Calculations with r2SCAN in the unnamed code are run on 12 crystals that contain tungsten in turn. The aim is a density of 16.0 g/cm³. The tolerance is 0.4 g/cm³. The following table lists the mean atomic mass of the candidates, which is already known.

| candidate | structure | mean atomic mass (u) |
|---|---|---|
| NbWC2 | Pmm2 | 75 |
| TaWSe8 | P422 | 100 |
| W2Mo | CdI2 type | 155 |
| ZrTaW | Imma | 152 |
| TiW7 | Im-3m | 167 |
| VW2N3 | Amm2 | 77 |
| W3N | P6_322 | 141 |
| AlWN2 | P3m1 | 60 |
| Ru8W | I4/mmm | 110 |
| HfW2MoO8 | P2/m | 64 |
| Pt2WMo5 | P-4m2 | 132 |
| Nb5WSi4 | P4/mmm | 76 |

Earlier results for crystals that contain tungsten show that those with a higher mean atomic mass mostly have a higher density. This guides the choice of candidates.

The search begins with TiW7, which gives a density of 17.5 g/cm³. This result is too high. The next candidate therefore has a lower mean atomic mass. It is ZrTaW, with a mean atomic mass of 152 u. Its result is 13.3 g/cm³. Fitting a straight line to the last two results gives a mean atomic mass of about 162 u. Of the candidates left, W2Mo is closest, with 155 u. It yields 16.2 g/cm³. The sought crystal has been found. No further candidates are checked.